Data for crystals of two elements: locating a given electronic permittivity

An electronic permittivity of 7.1, to within 0.2, is sought among 8 crystals of two elements. Each candidate in turn is calculated with PBE+D3(BJ) in VASP. Each structure had first been relaxed with PBEsol.

The following table lists the band gap of the candidates, drawn from calculations carried out earlier.

<table>
<tr><th>candidate</th><th>structure</th><th>band gap (eV)</th></tr>
<tr><td>ZnTe</td><td>zinc blende</td><td>1.3</td></tr>
<tr><td>Si3N4</td><td>P6_3/m</td><td>4.3</td></tr>
<tr><td>CsI</td><td>rock salt</td><td>4.0</td></tr>
<tr><td>Si3N4</td><td>Fd-3m</td><td>3.4</td></tr>
<tr><td>CaF2</td><td>fluorite</td><td>7.4</td></tr>
<tr><td>CaF2</td><td>Pmc2_1</td><td>6.4</td></tr>
<tr><td>Si3N4</td><td>I-43d</td><td>4.1</td></tr>
<tr><td>AlF3</td><td>R-3c</td><td>7.8</td></tr>
</table>

Previous work on crystals of two elements shows that a larger band gap usually goes with a lower electronic permittivity. Within crystals of two elements, this serves as a guide when choosing which candidate to calculate.

The first candidate is CsI, with an electronic permittivity of 2.8.

The result is below the target, which points to a crystal with a smaller band gap. ZnTe, whose band gap is 1.3 eV, gives 8.9.

Since the result exceeds the target, Si3N4 (Fd-3m) is chosen next for its larger band gap of 3.4 eV. Its value is 5.2.

The search was closed after three runs without a match. On the results so far and the rule guiding the search, the crystal sought should have a band gap between 1.3 eV and 3.4 eV, yet none of the untried candidates falls within that interval. The closest value found was that of ZnTe, at 8.9.